This search covers 13 crystals that contain cadmium. The goal is a band gap of 2.170 eV within 0.070 eV, and we calculate candidates one at a time using optB88-vdW in SIESTA.

Earlier calculations give the mean nearest-neighbour distance of each candidate, listed below.

\begin{tabular}{lrr}
\hline
candidate & structure & mean nearest-neighbour distance (Å) \\
\hline
Cd3Se2S & I-4m2 & 2.6286 \\
ZnCdSnO4 & Imma & 2.0785 \\
CdGeP2 & I-42d & 2.4419 \\
CdAg2 & Immm & 2.9634 \\
CaCdPF & P4/nmm & 2.5557 \\
CdCN2 & R-3m & 1.5428 \\
CdPbPF & P4/nmm & 2.6606 \\
Be2CdHgS4 & P3m1 & 2.2635 \\
CdSnS2 & P4mm & 2.6831 \\
ZnCdH2F2 & Cmmm & 1.8899 \\
ZnGa4CdO8 & F-43m & 2.0320 \\
Zn2Cd3HgS6 & P3m1 & 2.4716 \\
CdGe2SnO5 & P3m1 & 2.1519 \\
\hline
\end{tabular}

Past results for crystals that contain cadmium point the way: a larger mean nearest-neighbour distance has mostly come with a smaller band gap, and the choice follows from that.

To start, we calculate CaCdPF and get 1.310 eV.

Below the target. ZnCdSnO4 has a smaller mean nearest-neighbour distance, 2.0785 Å, and gives 0.279 eV.

The step to ZnCdSnO4 went against expectations and away from the target. The mean nearest-neighbour distance alone does not decide the outcome, and we continue from here. Since we fell short, the next candidate is CdCN2, whose mean nearest-neighbour distance is smaller at 1.5428 Å. It comes out at 2.180 eV.

So this is the one, and no further candidates need checking.